Using PBEsol in VASP, we search for the biaxial strain in the (010) plane at which the net spin moment per atom of Fe3Se4 (C2/m) comes to 0.581 μB, allowing a deviation of 0.010 μB. The setting must come from the list -1.6, -0.8, 0, +0.8 and +1.6 %, as these are the only values at which a run is possible.

The first run, at 0 %, gives 0.488 μB. The value falls short of the target, and one point alone gives no direction. We therefore run at −1.6 % and find 0.364 μB. The last run lies further from the target than the one before, so we cross to +0.8 %. It returns 0.551 μB. The previous step moves toward the target but stops short of it. A run further on, at +1.6 %, returns 0.585 μB. This lies within the tolerance, and the search ends after four runs. To reach exactly 0.581 μB, interpolation between the runs suggests about +1.506 %.